Which of 10 crystals of space group Amm2 has a formation energy of -0.2526 eV/atom, within a tolerance of 0.0500 eV/atom? To answer this, the formation energy of individual candidates is calculated in turn with r2SCAN in the unnamed code. Values of the volume per atom, obtained in earlier calculations, are available for all candidates and are given below.

```
candidate	volume per atom (Å³)
ZrMoSi2Ge2	15.710
TiAl6Ru3	14.083
CaHf2SnO6	14.050
Sr4Bi2PN	30.931
Ni2Pd3PtSi3	13.150
ZrTi2WSi8	14.725
CsNO	20.950
Zn7CuO8	11.700
HfVSi4	14.546
Ti2Pd3MoGe3	15.406
```

In selecting candidates, use is made of the observation, based on earlier results for crystals of space group Amm2, that a larger volume per atom is mostly associated with a higher formation energy.

Starting with Zn7CuO8, the calculated formation energy is -1.4679 eV/atom.

This value is too low, so a crystal with a larger volume per atom is considered next: CsNO, whose volume per atom is 20.950 Å³. It gives -0.2468 eV/atom.

As this value is within the tolerance of the target, the search is concluded, and this crystal is the one sought.